A minimum optical phonon frequency of 96.6 cm⁻¹, within 5.0 cm⁻¹, is the target. The 13 candidates are crystals of space group Imm2, and each is calculated individually with PET-OMat-S in UPET. The table below lists the bulk modulus for each candidate. The values come from earlier calculations.

\begin{tabular}{lr}
\hline
candidate & bulk modulus (GPa) \\
\hline
Si7GeC6 & 174 \\
LaCeAl2Si2 & 76 \\
Hg7SeS6 & 47 \\
NbWMo2 & 243 \\
Ge2Sn3C & 57 \\
NaLiAu2Ge2 & 52 \\
In2AuSb3 & 40 \\
ZrMoP2 & 157 \\
Hf2SiSnO8 & 202 \\
Ti3MoCN & 172 \\
NbW3C4 & 350 \\
Sc3CoB2C2 & 154 \\
VNiPt & 222 \\
\hline
\end{tabular}

Earlier results for crystals of space group Imm2 show that those with a higher bulk modulus mostly have a higher minimum optical phonon frequency. This guides the choice of candidates. The first calculation is for Sc3CoB2C2. It yields a minimum optical phonon frequency of 183.2 cm⁻¹. Since the result is too high, In2AuSb3 is chosen next for its lower bulk modulus of 40 GPa. It yields 30.6 cm⁻¹. Line through the last two results: bulk modulus ≈ 89 GPa. Nearest candidate left is LaCeAl2Si2 at 76 GPa. It gives 103.6 cm⁻¹. A straight line through the last two results puts the target at a bulk modulus of about 73 GPa. Of the crystals left, Ge2Sn3C comes nearest (57 GPa) and gives 55.7 cm⁻¹. The search ended after four runs without a match. The results so far and the rule that guided the search place the wanted crystal at a bulk modulus between 57 GPa and 76 GPa. None of the untried candidates has a bulk modulus in that interval. The closest result was that of LaCeAl2Si2, at 103.6 cm⁻¹.